For 12 crystals of the WC type, the question is which one has a transverse speed of sound of 2.456 km/s, give or take 0.080 km/s. The transverse speed of sound of each candidate is calculated in turn with SevenNet-0 in SevenNet 0.13.0. The table below lists the volume per atom of each candidate, taken from earlier calculations.

| candidate | volume per atom (Å³) |
|---|---|
| NbN | 11.09 |
| HfN | 11.99 |
| CoCu | 11.43 |
| CuAg | 15.23 |
| NbC | 11.90 |
| NiPd | 13.38 |
| CuIr | 13.56 |
| MoC | 10.52 |
| MoP | 14.60 |
| CuRh | 13.39 |
| CoRh | 12.61 |
| CoW | 13.36 |

Among crystals of the WC type, a larger volume per atom has mostly gone with a lower transverse speed of sound in earlier results, and the search uses this as a guide.

1. For CuIr, the first candidate, the result is 2.090 km/s.
2. The result falls short of the target. Moving to a smaller volume per atom, the next candidate is CoRh (12.61 Å³), which gives 2.322 km/s.
3. By a linear estimate from the last two results, the target corresponds to a volume per atom of about 12.06 Å³. Among those left, HfN is nearest with 11.99 Å³. It gives 2.824 km/s.

The search closes here with no crystal found, after three runs. Expected range for volume per atom, from the results and the search rule: 11.99 Å³ to 12.61 Å³. No candidate that is still untried lies within it. Closest result: 2.322 km/s, for CoRh.